## Finding the biaxial strain in the (111) plane that gives BAs (zinc blende) a chosen volume per atom

The aim here is a volume per atom of 14.00 Å³ for BAs (zinc blende), to within 0.04 Å³, by adjusting the biaxial strain in the (111) plane. Each trial is a calculation with MS2 in GPAW. The calculations can only be carried out at a fixed set of settings, namely -1.6, -0.8, 0, +0.8 and +1.6 %.

At 0 %, the starting point, the result is 13.60 Å³.

The value so far is too low. Since stretching a crystal usually gives it more volume, the next setting to try is +1.6 %, on the side this points to. It gives 13.99 Å³.

This result is within the tolerance, which brings the search to an end.